Target: a bulk modulus of 99.8 GPa within 5.0 GPa, among 13 crystals that contain lanthanum. Each candidate was calculated individually with SevenNet-0 using SevenNet 0.13.0.

The candidates and their mean nearest-neighbour distances, as obtained in earlier calculations, are as follows.

```
candidate            mean nearest-neighbour distance (Å)
Ba2LaVO6 (C2/m)                                    2.148
LaGa2BiO6 (P4/mmm)                                 2.114
LaMnCoSi2 (I-4m2)                                  2.501
La2GaPd2As (Imm2)                                  2.740
LaAs (rock salt)                                   3.090
La2TaSbO8 (Cm)                                     2.049
LaTaSi2O8 (I-4m2)                                  1.754
LaYGa2O6 (P-3m1)                                   2.019
LaY2NbO7 (Cmcm)                                    2.124
LiLa3In4 (I4mm)                                    3.198
La2Ti3MnO10 (I-4m2)                                1.998
LaLu3S4 (Pm-3m)                                    2.758
LaYAl2O6 (P4/mmm)                                  2.027
```

For crystals that contain lanthanum, earlier results indicate that the bulk modulus tends to be lower when the mean nearest-neighbour distance is larger. This was used to select the next candidate.

The calculation for LaYAl2O6, taken first, yields 193.3 GPa.

This is above the target, so a crystal with a larger mean nearest-neighbour distance was chosen next: LaAs, whose mean nearest-neighbour distance is 3.090 Å. It gives 62.8 GPa.

Connecting the last two results by a straight line gives a mean nearest-neighbour distance of about 2.789 Å for the target. The next candidate, LaLu3S4 (2.758 Å), gives 99.0 GPa.

This crystal meets the criterion, and the search stops here.